# Matching a wanted band gap for GaAlN2 (P3m1) by adjusting the biaxial strain in the (0001) plane

Find the biaxial strain in the (0001) plane for which the band gap of GaAlN2 (P3m1) is 4.631 eV, to within 0.020 eV. The band gap comes from GLLB-SC calculations in GPAW. Before these calculations, the structures had been relaxed with PBEsol. The available settings are -2, -1, 0, +1 and +2 %. There are no runs at any other setting.

We start at 0 %. That gives 4.575 eV.

Too low, and one run alone gives no direction. At +2 % the result is 4.184 eV.

The step went the wrong way, so we switch sides to −1 %. It gives 4.637 eV.

That is close enough to 4.631 eV, within the tolerance, so the search ends after three runs.